### The band gap of crystals of space group I-4 that contain phosphorus: selection of a crystal with the wanted value

Among 8 crystals of space group I-4 that contain phosphorus, one with a band gap of 1.00 eV within 0.06 eV is searched for. Each candidate is calculated in turn with LDA using SIESTA 5.4.2. The table below lists the mean nearest-neighbour distance of every candidate, as obtained in earlier calculations.

| candidate | mean nearest-neighbour distance (Å) |
|---|---|
| Zn2SiSnP4 | 2.31 |
| CuAg2PS4 | 2.20 |
| LiZnPS4 | 2.14 |
| Zn2GeSnP4 | 2.35 |
| CuAu2PS4 | 2.21 |
| Li2CuPS4 | 2.17 |
| Na2SbPN4 | 1.88 |
| LiCdPS4 | 2.17 |

In choosing among the candidates, use is made of the observation that, for crystals of space group I-4 that contain phosphorus, a larger mean nearest-neighbour distance mostly goes with a smaller band gap.

The first candidate is LiCdPS4, with a band gap of 2.57 eV. Since the value is too high, Zn2SiSnP4 is calculated next for its larger mean nearest-neighbour distance of 2.31 Å. The result is 1.03 eV. The search among the crystals ends here, since this one fulfils the condition.